Using Quantum ESPRESSO 7.5 with PBEsol, we looked for the pressure at which Sc2GaInO6 (P-6m2) attains a band gap of 2.40 eV, accepting results within 0.01 eV. Runs are available at 0, 1.5, 3 and 6 GPa and at no other settings.

Beginning at 3 GPa, we find 2.50 eV. Since the result is too high and one run alone does not show the direction, a second run followed at 1.5 GPa. It yields 2.45 eV. Following a straight line through the two most recent runs, we expect the target around 0.0 GPa. At 0 GPa, the nearest available setting, we obtain 2.40 eV. The result falls within the tolerance, so this setting is the one we keep.